# Finding the biaxial strain in the (0001) plane at which Ti3Co3SiGe2 (P-62m) reaches a wanted in-plane stress

At which biaxial strain in the (0001) plane does the in-plane stress of Ti3Co3SiGe2 (P-62m) reach 0.7 GPa, within 0.2 GPa? We answer this with PBE calculations in VASP. Runs can be performed at -1, -0.5, +0.5 and +1 %, but not at any intermediate setting.

We start at +1 %, which gives 1.5 GPa. The value we have is too high, and more stretching needs more tensile stress. This places the next run at -0.5 %, which returns -1.0 GPa. A linear estimate from the last two results points to about +0.52 %, so we run at +0.5 % and obtain 0.8 GPa. That result meets the target of 0.7 GPa within the tolerance, and we stop after three runs.

All the runs described above appear in the following table, in the order in which they were made.

| strain (%) | in-plane stress (GPa) |
|---|---|
| 1 | 1.5 |
| -0.5 | -1.0 |
| 0.5 | 0.8 |